**Dependence of the lattice parameter a of BN (wurtzite) on pressure**

The target is a lattice parameter a of 2.523 Å for BN (wurtzite), within 0.002 Å. The corresponding pressure is located by a sequence of PET-OMAD-S calculations in UPET 0.3.1. Runs can be performed at 0, 4, 8 and 16 GPa and at no other settings.

The search begins at 0 GPa, where the value is 2.541 Å. The current value is too high. It is known that pressure usually shortens the lattice parameters. The search therefore moves to 4 GPa, which yields 2.532 Å. The straight line through the two most recent results meets the target at roughly 8.0 GPa. At 8 GPa, the nearest setting that can be used, the calculation gives 2.524 Å. The target, 2.523 Å, is thus reached within the tolerance after three runs.